The search is among 11 crystals of space group Cc. The target is a static permittivity of 3.85, within 0.10. Calculations are made singly, with PBEsol in VASP.

Earlier calculations give the following values of minimum direct gap for the candidates.

\begin{tabular}{lr}
\hline
candidate & minimum direct gap (eV) \\
\hline
TiSiN2O & 2.50 \\
SiGeP2O & 1.24 \\
ZrSiN2O & 3.36 \\
Si2CSO & 2.76 \\
AlGaS3 & 2.21 \\
SiO2 & 5.60 \\
TiGeN2O & 2.69 \\
AlGaInN3 & 1.68 \\
Ti2N2O & 1.40 \\
Al3AsP2 & 1.56 \\
In2S3 & 1.55 \\
\hline
\end{tabular}

The choice is guided by earlier results for crystals of space group Cc. In these, a larger minimum direct gap mostly went with a lower static permittivity.

A first calculation is made for Ti2N2O. It gives 53.75.

Too high a value is found. Next comes SiO2, whose minimum direct gap is larger, at 5.60 eV. The result is 3.91.

The target of 3.85 is met by this crystal. The search stops here.